To see at which biaxial strain in the (010) plane ZrTiSi4 (C2/m) attains a volume per atom of 15.435 Å³, within 0.020 Å³, we run a sequence of calculations with r2SCAN in VASP. The calculations are limited to a fixed set of settings, namely -1, -0.5, 0, +0.5 and +1 %, and no values in between are available.

The first run, at +0.5 %, gives 15.641 Å³. The value so far is too high. Since stretching a crystal usually gives it more volume, the next setting should lie on the side this indicates, and so we take -0.5 %, which gives 15.429 Å³. The result is close enough to the target of 15.435 Å³, and no further runs are needed. If we interpolate between the runs, the value of exactly 15.435 Å³ falls near -0.472 %.